Finding the share of Sn replaced by Pb that sets the lattice parameter a of TiPtSn (half-Heusler)

The lattice parameter a of TiPtSn (half-Heusler) should come to 6.1911 Å, give or take 0.0050 Å. We vary the share of Sn replaced by Pb and compute the lattice parameter a with PBEsol in VASP 6.6.1. Calculations exist for 0, 25, 50, 75 and 100 % and for no other settings.

First run: 25 %, giving 6.1798 Å. The value is too low, but the direction is not yet known. A second run at 75 % gives 6.2313 Å. At 25 % and 75 % the value is on opposite sides of the target. A run at 50 % gives 6.2054 Å. The search ends without a match. The target of 6.1911 Å falls between the results for 25 % and 50 %, but both miss the tolerance. 25 % comes closest, at 6.1798 Å. Linear interpolation gives about 36 % for the target.